The task in this entry is to find the strain along [001] under uniaxial stress at which the density of ZrHf3O8 (Amm2) comes to 9.08 g/cm³, with a tolerance of 0.01 g/cm³. I use MACE-MPA-0 in MACE. The available settings are limited to 0, +1, +2 and +3 %. No other settings can be run.

I start at 0 % and obtain 9.16 g/cm³. So far the result is too high. It is known that stretching a crystal usually lowers its density. This points me to +1 %, and that run gives 9.08 g/cm³. With this value inside the tolerance, the search is complete after two runs.